We ask at which pressure the change in volume per atom of CsLaCl4 (R-3m) reaches -14.68 %, within 0.50 %, and answer with WC calculations in SIESTA 5.4.2. We restrict the search to 1.5, 3, 4.5 and 6 GPa, since these are the only settings at which a run is possible.

At 1.5 GPa, our first run yields -5.12 %.
Our first choice is the setting at one end of the range, and the result is too high. Only one side is left to search. We continue with 3 GPa, which gives -8.92 %.
The last step goes the right way but not far enough, so we move on to 4.5 GPa. It gives -12.03 %.
The last two runs, joined by a straight line, put the target at about 5.8 GPa. We take 6 GPa as the nearest setting and find -14.59 %.
This is within the tolerance, so the search stops here.